Using SevenNet 0.13.0 and SevenNet-l3i5, the maximum zone-centre phonon frequency without LO shift of 10 crystals that contain silver is calculated candidate by candidate until one reaches 136 cm⁻¹ within 20 cm⁻¹.

Already available for each candidate is its mean atomic mass, as listed here.

| candidate | structure | mean atomic mass (u) |
|---|---|---|
| Ag2PdGeO4 | I-4m2 | 57 |
| NiCu2Ag3Sb2 | R3m | 94 |
| KAg2SbTe4 | I-42m | 111 |
| ScAgF4 | R-3m | 38 |
| Li2AgSbBr6 | Fm-3m | 72 |
| GaAg6Sb | Pmm2 | 105 |
| InAgS2 | I-42d | 72 |
| GaNiAgPd | Cm | 86 |
| KAgBr2 | P-3m1 | 77 |
| La2YAg3O6 | C2/m | 66 |

Here we rely on earlier results for crystals that contain silver, in which a higher mean atomic mass mostly goes together with a lower maximum zone-centre phonon frequency without LO shift. The first candidate is La2YAg3O6, whose maximum zone-centre phonon frequency without LO shift comes out as 577 cm⁻¹. Too high, then. Next is GaAg6Sb, whose mean atomic mass of 105 u is higher, and it yields 135 cm⁻¹. The search ends with GaAg6Sb at 135 cm⁻¹, after two runs.